Computational screening of crystals that contain oxygen by mean nearest-neighbour distance

The aim is a mean nearest-neighbour distance of 1.6681 Å (within 0.0200 Å) among 11 crystals that contain oxygen. Rigid-ion Morse calculations in LAMMPS 22 Jul 2025 treat one candidate at a time.

Each candidate's mean atomic mass, available beforehand, is tabulated below.

```
candidate	structure	mean atomic mass (u)
TiSiO4	P4_122	23.3
Sr6GeO8	Fm-3m	48.4
Ba2ZnO3	C2/c	64.7
BaCaZr2O6	Pm	45.6
SiGeSn2O8	I-4m2	38.8
GeNi2O4	spinel	36.3
Al2SiO5	Pnma	20.3
Li2Al2SiGe3O12	P1	25.3
SnO2	Pbca	50.2
MgTiSnO5	Cmc2_1	33.9
SiGe2SnO8	Immm	35.0
```

Guided by earlier results for crystals that contain oxygen, in which a higher mean atomic mass mostly accompanies a larger mean nearest-neighbour distance, the search picks candidates accordingly.

For Ba2ZnO3, the first candidate, the calculated mean nearest-neighbour distance is 2.2017 Å. A lower mean atomic mass is needed, and MgTiSnO5 (33.9 u) is calculated next, returning 1.9326 Å. Next is Al2SiO5, whose mean atomic mass of 20.3 u is lower. Its result is 1.6602 Å. Matching the target of 1.6681 Å, this crystal is the one sought, found after three runs.